Calculations with PET-OMAD-S in UPET were used to find the shear strain between [001] and [110] that brings the mean nearest-neighbour distance of C (diamond) to 1.525 Å within 0.001 Å. The computed settings are restricted to 0, +1.12, +2.25 and +3.38 %.

The first run, at 0 %, gives 1.539 Å. A value that is too high at the very end of the range leaves only the settings on one side to be tried, and the search accordingly moved to +1.12 %, where the result was 1.532 Å. The last two results, connected by a straight line, meet the target at about +2.2 %. At +2.25 %, the closest available setting, the result is 1.525 Å. This is within the tolerance, and the search ends after three runs.